Search among crystals that contain manganese for a specified mean nearest-neighbour distance

Question: which of 12 crystals that contain manganese has a mean nearest-neighbour distance of 2.3979 Å, within 0.0400 Å? The mean nearest-neighbour distance is calculated for one candidate at a time with MACE-MPA-0 in MACE. Already available for all candidates is the mean atomic mass, shown below.

| candidate | mean atomic mass (u) |
|---|---|
| MnFeC2O6 (R-3) | 23 |
| MnNi6O8 (Fm-3m) | 36 |
| MnAgP (P-62m) | 65 |
| MnFeCo3Ni3 (R-3m) | 58 |
| Ti2MnB6 (R-3m) | 24 |
| Mn3CoIr2Ge6 (Cmmm) | 87 |
| Mn3Fe5 (Cmm2) | 56 |
| Li2MnSiO4 (I-42m) | 20 |
| Mn2CoSi (F-43m) | 49 |
| Na2MnSnTe4 (Cm) | 91 |
| MnPd (R-3m) | 81 |
| K2MnPI (Ima2) | 58 |

As earlier results for crystals that contain manganese show, a higher mean atomic mass usually means a larger mean nearest-neighbour distance. Candidates are chosen with this in mind.

Run 1: MnPd, with 2.7108 Å.

With the result too high, the search moves to MnAgP, whose mean atomic mass is 65 u, a lower value. It yields 2.5981 Å.

From the last two results, a linear estimate calls for a mean atomic mass of roughly 37 u. Next is MnNi6O8, with 36 u, returning 2.0341 Å.

Drawing a straight line through the last two points places the target near a mean atomic mass of 55 u. Mn3Fe5 (56 u) is nearest among those left and gives 2.4087 Å.

Target of 2.3979 Å met. This crystal is the one the search was after.